My aim was to find the biaxial strain in the (0001) plane for which the mean nearest-neighbour distance of ZnHgS2 (R3m) comes to 2.4035 Å with an accuracy of 0.0010 Å. I did this with PBE+D3(BJ) in GPAW. Runs were possible only at 0, +1, +2 and +3 %, so I had to choose from these values.

I began with a run at 0 %, which gave 2.3844 Å.

The value so far was too low. Since stretching a crystal usually moves its atoms apart, I moved to +2 %, which gave 2.4004 Å.

That step was in the right direction, though not large enough, so I kept going to +3 %. There I got 2.4073 Å.

So the search ended here. The settings +2 % and +3 % are next to each other, and their results bracket 2.4035 Å without either being close enough. I report +2 % as the closest, with 2.4004 Å. Drawing a straight line between the two results, I estimate that the target would be reached at about +2.4 %.